For AlB7P2N6 (Pm), the pressure was sought at which the volume per atom equalled 11.524 Å³ to within 0.030 Å³. The volume per atom was calculated with PBE+D3(BJ) using VASP 6.6.1. Only the settings 0, 0.5, 1 and 1.5 GPa were accessible to the calculations.

The first run, at 0 GPa, gave 11.735 Å³. The current value was too high, and because pressure lowers the volume per atom, the search turned to the side this implied. At 1 GPa the result was 11.330 Å³. From a linear estimate based on the last two runs, the target was expected at about 0.52 GPa. The next run, at 0.5 GPa, gave 11.517 Å³. The value was within the tolerance, so the search concluded after three runs.